Reaching a target density in TiO2 (C2/m) by adjusting the biaxial strain in the (001) plane

The target is a density of 3.74 g/cm³ for TiO2 (C2/m), with a tolerance of 0.01 g/cm³. Runs with Buckingham in LAMMPS are made at different values of the biaxial strain in the (001) plane until it is met. Runs can be carried out at -1.6, -0.8, 0, +0.8 and +1.6 %, and at no other setting.

The search begins at +0.8 %, which yields 3.66 g/cm³.

Because stretching a crystal usually lowers its density, the search can respond to a value that is too low in a definite way. It continues with -0.8 %. That run gives 3.75 g/cm³.

This meets the target of 3.74 g/cm³ within the tolerance. Two runs were needed in total.